# Finding a crystal with a chosen band gap among crystals that contain gallium

Our goal is a crystal with a band gap of 1.1 eV, within 0.1 eV, chosen from 12 crystals that contain gallium. The calculations use PBE+D3 in GPAW, and we run them for one candidate at a time.

Before we begin, it helps to look at the formation energy of each candidate. The values come from earlier calculations and are shown below.

| candidate | structure | formation energy (eV/atom) |
|---|---|---|
| AlGaIn2S6 | R3 | -0.7592 |
| AlGaPN | P3m1 | -0.3793 |
| AlGa2In2As3P2 | Cm | -0.3502 |
| Li2GaPb | P4/mmm | -0.2884 |
| Ga2SeS | P3m1 | -0.6622 |
| AlGa2InAs4 | Pm | -0.3493 |
| Ga3InAs4 | P-43m | -0.3172 |
| AlGa2In2P5 | Cm | -0.3992 |
| GaInSeS | P3m1 | -0.5959 |
| GaTe | P6_3mc | -0.3688 |
| Ga4SbAs3 | Amm2 | -0.2850 |
| GaBPN | R3m | -0.4568 |

Let us use what is already known about crystals that contain gallium. For these crystals, earlier results show that a higher formation energy mostly comes with a smaller band gap, and this helps us decide which candidate to try. The first candidate is AlGa2InAs4. Its band gap comes out as 0.4 eV. Since the value is too low, a crystal with a lower formation energy is chosen next. This is Ga2SeS, with -0.6622 eV/atom, and it gives 1.1 eV. This matches the target of 1.1 eV, so this crystal is the one we were looking for. The search took two runs.